We seek, among 12 crystals that contain potassium, one with a density of 5.821 g/cm³ (tolerance 0.100 g/cm³). Candidates are calculated one by one with r2SCAN+rVV10 in VASP. The candidates are listed below with their mean atomic mass, which is known beforehand.

| candidate | mean atomic mass (u) |
|---|---|
| KLuS2 (R-3m) | 69.55 |
| K2Al2Sb2O7 (P-3m1) | 37.51 |
| KIn9CoNi (P-6m2) | 99.18 |
| K8TiPbO8 (P1) | 38.66 |
| KMgBO3 (P6_3/mmc) | 20.37 |
| KMgF3 (cubic perovskite) | 24.08 |
| KHF2 (R-3m) | 19.53 |
| KMnBi (P4/nmm) | 101.01 |
| KNa3Br4 (Pm-3m) | 53.46 |
| K2PtH4 (I4/mmm) | 39.62 |
| KCdCl3 (cubic perovskite) | 51.57 |
| KTaSe3 (cubic perovskite) | 91.39 |

We are guided by earlier results for crystals that contain potassium: where the mean atomic mass is higher, the density is mostly higher as well.

Starting with KIn9CoNi, the calculated density is 7.078 g/cm³.

Since the value exceeds the target, we choose a lower mean atomic mass: KLuS2 (69.55 u), which gives 4.738 g/cm³.

A linear estimate from the last two results gives a mean atomic mass of roughly 83.26 u. The closest remaining candidate is KTaSe3, at 91.39 u, which gives 5.833 g/cm³.

That is close enough to the target, so this crystal is the answer.